Among 10 crystals that contain chlorine, one with an elastic constant C12 of 21.85 GPa is sought. The tolerance is 1.00 GPa. Candidates are calculated one after the other with PBEsol in GPAW 26.7.0.

Each candidate already has a calculated volume per atom. The values are as follows.

```
candidate,structure,volume per atom (Å³)
Li8I7Cl,Fm-3m,24.81
Ca2AsCl,R-3m,25.78
Tl3Br2Cl,P-6m2,33.62
Cs2RuCl6,Fm-3m,28.53
Rb2LiInCl6,P4/mmm,26.98
KNaCl2,P4/mmm,26.49
CuAgCl2,P-4m2,21.72
Ca2SbCl,P3m1,33.02
AgCl,rock salt,20.18
CsSr2AsCl2,P-6m2,33.12
```

The candidates are crystals that contain chlorine. For such crystals that contain chlorine, earlier results link a larger volume per atom with a lower elastic constant C12 in most cases. The choice relies on this link. The opening candidate is CuAgCl2, with a result of 37.79 GPa. Too high. The next pick is Cs2RuCl6, whose volume per atom is larger, at 28.53 Å³. The result is 9.37 GPa. The last two results define a straight line. It reaches the target at a volume per atom of roughly 25.54 Å³. Ca2AsCl, at 25.78 Å³, is the nearest remaining crystal. It yields 24.93 GPa. Drawn straight through the last two results, the line meets the target near 26.32 Å³ in volume per atom. KNaCl2 comes nearest of the rest, at 26.49 Å³. The value is 21.15 GPa. The match is found. The search ends here, after four runs.